This section searches 11 films with (001) faces for an electron affinity of 4.06 eV, within 0.10 eV. Calculations are done individually with VASP, using PBEsol.

Values of band gap for each candidate, from earlier calculations, are listed below.

```
candidate	crystal structure	film	band gap (eV)
Na2S(001)	Pnma	16.6 Å	1.911
Ge3Sn(001)	C2/m	7.2 Å, H-capped	0.976
ScGaN2(001)	Fd-3m	10.9 Å	1.259
Ba2SnO4(001)	I4/mmm	13.3 Å	2.479
Si(001)	diamond	20.4 Å, H-capped	0.703
WPbO4(001)	I4_1/a	6.0 Å	2.631
BeO(001)	P4_2/mnm	8.1 Å	5.454
PtS2(001)	Pnnm	3.7 Å	0.790
RbBr(001)	rock salt	6.8 Å	4.329
TaVO5(001)	P2_1/m	12.4 Å	0.474
BaCl2(001)	–	9 Å, Cl at the surface	5.289
```

Earlier results show that electron affinities of films with (001) faces mostly fall as their band gaps rise. The choice of candidates follows this. First run: TaVO5(001), with an electron affinity of 5.40 eV. The result exceeds the target. The next candidate has a larger band gap: Ba2SnO4(001) (2.479 eV), which gives 1.30 eV. The linear estimate is a band gap of about 1.129 eV. Among the candidates not yet calculated, ScGaN2(001) is closest with 1.259 eV. It gives 3.02 eV. A linear estimate from the last two results gives a band gap of roughly 0.521 eV. The closest remaining candidate is Si(001) (0.703 eV), with a result of 4.07 eV. This crystal is the one sought, and the search ends.